# Identifying a crystal with a prescribed maximum atomic spin moment among crystals of space group Imma

The goal was to identify which of 8 crystals of space group Imma has a maximum atomic spin moment of 3.87 μB to within 0.10 μB. For this purpose, the maximum atomic spin moment was calculated with PBE in Quantum ESPRESSO, one candidate after another.

The table below lists the volume per atom of each candidate, as known from earlier calculations.

| candidate | volume per atom (Å³) |
|---|---|
| VCrO4 | 11.3 |
| SrRuO3 | 12.4 |
| ScFeRh | 15.5 |
| Li2NbMnO4 | 10.1 |
| FeCo | 11.5 |
| LaCoO3 | 11.4 |
| VO2 | 16.0 |
| TiMnZnO4 | 11.4 |

For crystals of space group Imma, a larger volume per atom has mostly been found alongside a smaller maximum atomic spin moment in earlier results, which informed the order in which candidates were examined. The first candidate, SrRuO3, gives a maximum atomic spin moment of 1.08 μB. This is below the target, so we turned to a crystal with a smaller volume per atom, namely Li2NbMnO4 (10.1 Å³), which gives 3.96 μB. The crystal thus meets the target of 3.87 μB within the tolerance and is the one the search was aimed at.